Among 11 crystals that contain zirconium, the one with a formation energy of -0.89 eV/atom, within 0.10 eV/atom, is sought. The formation energy is calculated for one candidate at a time with PBE in ABINIT 10.8.3. The following table lists the mean nearest-neighbour distance of the candidates as determined in earlier calculations.

| candidate | structure | mean nearest-neighbour distance (Å) |
|---|---|---|
| Ba2ZrTiO6 | P4mm | 2.190 |
| Zr3TiC4 | Pm-3m | 2.316 |
| Zr5SiN8 | R-3m | 2.056 |
| Sr2ZrHfO6 | I4/m | 2.196 |
| ZrHf3O8 | P-43m | 2.101 |
| Sr2ZrTiO6 | I4/m | 2.120 |
| Zr2TiSiO8 | Cmm2 | 1.909 |
| ZrOs | CsCl type | 2.841 |
| ZrTiO4 | I4_1md | 1.979 |
| ZrVMnOs | F-43m | 2.686 |
| ZrInCN | P4/mmm | 2.317 |

In earlier results for crystals that contain zirconium, the mean nearest-neighbour distance and the formation energy mostly increase together. This relation, limited to crystals that contain zirconium, served as a guide in the search.

For ZrOs, the first candidate, the formation energy is calculated to be -0.57 eV/atom. With the result above the target, ZrInCN is selected next for its smaller mean nearest-neighbour distance of 2.317 Å. This yields -0.11 eV/atom. The result for ZrInCN departs from the target despite the rule of thumb. Since the mean nearest-neighbour distance is evidently not all that matters, the search is continued with the remaining candidates. Since the value is too high, the search moves to a smaller mean nearest-neighbour distance. For Ba2ZrTiO6, with 2.190 Å, -3.15 eV/atom is obtained. Assuming a linear relation between the last two points, the target corresponds to a mean nearest-neighbour distance of roughly 2.284 Å. Among the candidates left, Zr3TiC4 is closest at 2.316 Å, and it yields -0.86 eV/atom. This crystal is thus the one sought, and no further candidates were calculated. In total, four runs were made.